## Selection of a candidate from crystals of three elements on the basis of density

This section describes a search among 11 crystals of three elements for a density of 2.526 g/cm³ (tolerance 0.200 g/cm³). Candidates were calculated sequentially with PBE in VASP 6.6.1. For all candidates, the mean atomic mass is available beforehand, as listed below.

| candidate | structure | mean atomic mass (u) |
|---|---|---|
| GaInO2 | C2 | 54.1 |
| BaHgI4 | P4mm | 140.9 |
| K2ZrO2 | P4/mbm | 40.3 |
| Be3CdSe4 | P4/mmm | 56.9 |
| GdSeO | P4/nmm | 84.1 |
| SmTa3Cl2 | P-6m2 | 127.4 |
| AlSi2Cl | P6/mmm | 29.7 |
| Mg2Ge2N | P4mm | 41.6 |
| BeCd4Te | P6/mmm | 97.7 |
| MgSi2N2 | P-3m1 | 21.7 |
| Hf2TiTe5 | P3m1 | 130.4 |

The choice of the next candidate draws on earlier results for crystals of three elements, in which a higher mean atomic mass was mostly accompanied by a higher density.

Starting with BaHgI4, the calculated density is 4.738 g/cm³. Since the result is too high, a candidate with a lower mean atomic mass was selected, namely BeCd4Te (97.7 u), which gives 6.931 g/cm³. That BeCd4Te lies further from the target than expected shows that the mean atomic mass is not all that matters. As the result exceeds the target, we turned to MgSi2N2, whose mean atomic mass is lower (21.7 u). The calculated value is 2.611 g/cm³. The target of 2.526 g/cm³ is met by MgSi2N2, at 2.611 g/cm³, after three runs in total.